At what biaxial strain in the (001) plane does La2ZnAgSb4 (P-4m2) reach a volume per atom of 24.77 Å³, within 0.03 Å³? I worked it out with PET-OMAD-S calculations in UPET. Keep in mind that I can only compute at -3, -2, -1 and 0 %.

I started at 0 % and got 25.19 Å³.

The result so far is too high, and stretching a crystal usually gives it more volume. That points to -2 %, and the run there gave 24.78 Å³.

This is close enough to 24.77 Å³, so no further runs were needed.